## Search for the strain along [001] under uniaxial stress that sets the mean nearest-neighbour distance of YSc2InN4 (P2/m)

The aim is to find the strain along [001] under uniaxial stress at which YSc2InN4 (P2/m) has a mean nearest-neighbour distance of 2.292 Å, within 0.001 Å. The mean nearest-neighbour distance is calculated with PET-MAD-S 1.6 in UPET 0.3.1. The available settings are limited to -1, -0.5, 0, +0.5 and +1 %.

The search begins at 0 %, with a result of 2.289 Å.
The value so far is too low. Since stretching a crystal usually moves its atoms apart, the next setting is +1 %, which gives 2.296 Å.
From a linear estimate through the last two points, the target lies at about +0.43 %. The run at the nearest available setting, +0.5 %, gives 2.293 Å.
This meets the target of 2.292 Å within the tolerance, and no further runs are needed.